A screen of crystals that contain sodium by elastic constant C44

The goal was to find, among 15 crystals that contain sodium, a crystal with an elastic constant C44 of 7.17 GPa, give or take 1.00 GPa. Candidates were calculated one by one with PET-OMat-S in UPET. The table below shows the mean nearest-neighbour distance for every candidate, taken from earlier calculations.

```json
[
  {"candidate": "NaLaNi4Si2", "structure": "P-6m2", "mean nearest-neighbour distance (Å)": 2.482},
  {"candidate": "NaInTe2", "structure": "R-3m", "mean nearest-neighbour distance (Å)": 3.094},
  {"candidate": "NaTiNCl", "structure": "R3m", "mean nearest-neighbour distance (Å)": 2.347},
  {"candidate": "RbNaNbSe2", "structure": "P3m1", "mean nearest-neighbour distance (Å)": 2.865},
  {"candidate": "NaFeAs2O6", "structure": "R3", "mean nearest-neighbour distance (Å)": 1.876},
  {"candidate": "Na6SiS", "structure": "P-6m2", "mean nearest-neighbour distance (Å)": 2.945},
  {"candidate": "CsNaNbSe2", "structure": "P3m1", "mean nearest-neighbour distance (Å)": 2.891},
  {"candidate": "NaGaSe2", "structure": "I-42d", "mean nearest-neighbour distance (Å)": 2.561},
  {"candidate": "NaCl", "structure": "rock salt", "mean nearest-neighbour distance (Å)": 2.847},
  {"candidate": "NaLi2P", "structure": "Heusler", "mean nearest-neighbour distance (Å)": 2.704},
  {"candidate": "BaNa2BrN", "structure": "P4/mmm", "mean nearest-neighbour distance (Å)": 2.696},
  {"candidate": "RbK3Na4Se4", "structure": "P-43m", "mean nearest-neighbour distance (Å)": 3.194},
  {"candidate": "NaLi2HfCuSe4", "structure": "P-42m", "mean nearest-neighbour distance (Å)": 2.586},
  {"candidate": "NaSmS2", "structure": "P4/mmm", "mean nearest-neighbour distance (Å)": 2.769},
  {"candidate": "NaGe2BiP4", "structure": "I-4", "mean nearest-neighbour distance (Å)": 2.455}
]
```

For crystals that contain sodium, earlier results suggested that a larger mean nearest-neighbour distance usually meant a lower elastic constant C44, so the search followed that lead.

1. The calculation for RbK3Na4Se4, the first candidate, gave 0.59 GPa.
2. Since the value was below the target, Na6SiS was tried next, with a smaller mean nearest-neighbour distance of 2.945 Å. The result was 7.19 GPa.

This was the crystal in question, since its value lay within the tolerance of the target.